Volume per atom of ZrO2 (P2_1/c) as a function of strain along [001] under uniaxial stress

The aim is to find the strain along [001] under uniaxial stress at which the volume per atom of ZrO2 (P2_1/c) reaches 11.237 Å³, within 0.010 Å³. This is determined by calculations with LDA in VASP. The setting can take only the values -2, -1, 0, +1 and +2 %, and no others are available for calculation.

At 0 %, the first run yields 11.391 Å³. At this stage the result was too high. It is known that stretching a crystal usually gives it more volume. Accordingly, the search moved to -1 %, where the calculated value was 11.317 Å³.

The straight line through the two most recent points crosses the target at about -2.1 %. A run at -2 %, the nearest available setting, gives 11.239 Å³. This result lies within the tolerance, and the search ended.